Locating the strain along [100] under uniaxial stress at which Cu2HgGeS4 (I-42m) attains a given volume per atom

We sought the strain along [100] under uniaxial stress at which the volume per atom of Cu2HgGeS4 (I-42m) reaches 19.364 Å³ to within 0.008 Å³, using PBEsol+SOC calculations in the unnamed plane-wave code. Runs are available at -2, -1, 0, +1 and +2 % and at no other settings.

An initial calculation at 0 % returned 19.406 Å³.

The next setting, -1 %, was selected on physical grounds: the value so far was too high, and stretching a crystal usually gives it more volume. This run gave 19.368 Å³.

The result is within the tolerance, and no further runs were needed. In total the search took two runs.